Which of 10 crystals of three elements has a Young's modulus of 99 GPa, within 7 GPa? The Young's modulus is calculated for one candidate at a time with SevenNet-0+D3(BJ) in SevenNet. From earlier calculations, the candidates have the following mean nearest-neighbour distances.

| candidate | mean nearest-neighbour distance (Å) |
|---|---|
| Lu2InN3 (Immm) | 2.341 |
| Al2AsP (P-4m2) | 2.386 |
| SiCO4 (F-43m) | 1.414 |
| HfGeO4 (Pc) | 1.876 |
| CsSrI3 (cubic perovskite) | 3.447 |
| Sc6GaN7 (Immm) | 2.196 |
| Zr3HfS8 (I-42m) | 2.578 |
| Mg4TeSe3 (P3m1) | 2.589 |
| TaCuO3 (R-3c) | 1.993 |
| Zn3CdO4 (Cm) | 2.013 |

In earlier results for crystals of three elements, those with a larger mean nearest-neighbour distance mostly showed a lower Young's modulus. Candidates are chosen with this in mind.

Calculation begins with HfGeO4, whose Young's modulus is 217 GPa. Too high, so the search turns to a larger mean nearest-neighbour distance, choosing Zr3HfS8 (2.578 Å), which gives 44 GPa. The last two results, joined by a straight line, point to a mean nearest-neighbour distance near 2.355 Å. Among those left, Lu2InN3 at 2.341 Å is closest, and it gives 215 GPa. To lower the result, Al2AsP, with a larger mean nearest-neighbour distance of 2.386 Å, is calculated next: 86 GPa. No untried candidate has a mean nearest-neighbour distance between 2.341 Å and 2.386 Å, the interval in which the sought crystal is expected to lie according to the results so far and the rule guiding the search. The search therefore closed with Al2AsP as the closest case, at 86 GPa.